Volume per atom of RbZnF3 (cubic perovskite) as a function of biaxial strain in the (111) plane

Which biaxial strain in the (111) plane brings the volume per atom of RbZnF3 (cubic perovskite) to 14.87 Å³? We accept results within 0.01 Å³. Each run is done with the unnamed plane-wave code at the PBE level. The list of possible settings is fixed: 0, +0.5, +1 and +1.5 %. Runs at other settings are not possible.

At 0 %, the first calculation gives 14.69 Å³. The search stands at a value that is too low. It is known that stretching a crystal usually gives it more volume. Following that, the next setting is +1 %. It gives 14.87 Å³. Result: +1 % gives 14.87 Å³, which meets the target.